**Locating the pressure at which AlFeO3 (R32) reaches a target density**

Using rigid-ion Morse in LAMMPS 22 Jul 2025, we look for the pressure at which the density of AlFeO3 (R32) equals 4.97 g/cm³ to within 0.01 g/cm³. The choice is limited to 0, 2, 4 and 6 GPa. Runs at other settings are not possible.

Our starting point is 0 GPa, which gives 4.89 g/cm³.

The result so far is too low, and pressure raises the density. On that basis the search continues with 4 GPa, which returns 4.97 g/cm³. Since this is within the tolerance, we stop here.